Among 14 crystals that contain germanium, you look for a bulk modulus of 209.0 GPa, with a tolerance of 7.0 GPa. The calculations run one by one in the unnamed code with PBEsol.

Previous calculations supply the formation energy of all candidates, listed below.

```
candidate,formation energy (eV/atom)
PdPtGe (I-4m2),-0.4522
SiGe2SnO8 (Imm2),-1.9396
SiGeSnPbO8 (Imm2),-1.6580
Sc2Al4FeGe2 (I4/mmm),-0.5781
AlNi4Ge3 (Im-3m),-0.2571
Si6GeSn2C3 (P1),0.3732
HfTiGe2 (P-6m2),-0.4630
ZnGeSbP (I2_12_12_1),-0.0313
FeCoRuGe (R-3m),-0.1392
V2Si3Ge (Amm2),-0.4291
GePb4 (R-3m),0.3241
Ta2Si3Ge (Amm2),-0.4364
Ga2GeTe (I-42d),-0.1599
Ge7C (Pmn2_1),0.3293
```

For crystals that contain germanium, previous calculations show that formation energy and bulk modulus mostly move in opposite directions. A higher formation energy thus points to a lower bulk modulus, and we choose accordingly. The first candidate is Si6GeSn2C3, and its bulk modulus comes out as 84.8 GPa. Too low, so you choose Sc2Al4FeGe2, whose formation energy is lower at -0.5781 eV/atom. The calculation gives 101.5 GPa. The value is too low. Next is SiGeSnPbO8, whose formation energy of -1.6580 eV/atom is lower, and the result is 206.3 GPa. The value is close enough to 209.0 GPa, so this crystal is the answer.